## Selecting one of the crystals of three elements by its band gap

Goal: among 13 crystals of three elements, find one with a band gap of 6.7 eV within 0.2 eV. The band gap is computed with HSEsol in VASP for one candidate after another. Structural relaxation was done separately, with PBE, before the calculations reported here.

I start from the mean atomic mass, which is available for all candidates:

| candidate | structure | mean atomic mass (u) |
|---|---|---|
| In2SbAs | R3m | 106.6 |
| ZrTi3O8 | P-4m2 | 30.2 |
| LaIO | P4/nmm | 93.9 |
| ZrSi2O6 | C222 | 27.0 |
| Si2Ge3Sn | Imm2 | 65.5 |
| PbZrO3 | P4mm | 69.3 |
| Sc2InN3 | C2/m | 41.1 |
| Hf2GeO6 | C222 | 58.4 |
| Zn2SeS | P6_3mc | 60.4 |
| Ge3SnO8 | C2/m | 38.7 |
| HfNF | Pmn2_1 | 70.5 |
| In2CdSe4 | Ama2 | 94.0 |
| ScPtSb | half-Heusler | 120.6 |

Earlier results for crystals of three elements show that those with a higher mean atomic mass mostly have a smaller band gap. This relation guides the choice among the candidates.

The first candidate is Hf2GeO6, with a band gap of 5.9 eV.

That is too low, so the next candidate should have a lower mean atomic mass. I chose Sc2InN3, whose mean atomic mass is 41.1 u. It gives 2.6 eV.

The rule of thumb fails for Sc2InN3, whose result is further from the target. I note that mean atomic mass is not decisive and go on. Since the result is below the target, I picked a crystal with a lower mean atomic mass: ZrTi3O8, at 30.2 u. It gives 3.4 eV.

The value lies below the target, which points to a lower mean atomic mass. The next candidate is ZrSi2O6, with 27.0 u, and it yields 6.6 eV.

This is the crystal I was looking for, so the search ends here.